This search looked for a crystal among 13 crystals of space group P1 whose minimum direct gap was 2.820 eV to within 0.100 eV. Each candidate was calculated separately with PBEsol in Quantum ESPRESSO 7.5. Earlier calculations had already given formation energy for every candidate. These values are listed below.

| candidate | formation energy (eV/atom) |
|---|---|
| Li4H4SeSO10 | −1.56 |
| Mg4SiGeSn2N8 | −0.68 |
| Cd4Si2GeSnN8 | −0.31 |
| Ga2TeSe2 | −0.45 |
| Mg3ZnSi4As8 | −0.24 |
| Mg3ZnSi4N8 | −1.21 |
| Al2TeSe2 | −0.65 |
| K2Li8NbSbO10 | −2.06 |
| La3Y3TaNbSe14 | −1.48 |
| Ta2SbAsO8 | −2.18 |
| Mg3ZnSi4P8 | −0.38 |
| TiSi2GeN4O2 | −1.49 |
| Mg4Zr2SiGeN8 | −1.09 |

In earlier results for crystals of space group P1, a smaller minimum direct gap was mostly found where the formation energy was higher. This trend guided the search. The first candidate was Al2TeSe2, with a minimum direct gap of 2.001 eV. The value was too low. The search moved to a lower formation energy with Mg4Zr2SiGeN8 (−1.09 eV/atom), which gave 2.881 eV. This crystal met the tolerance, and the search ended with it. In total, two runs were made.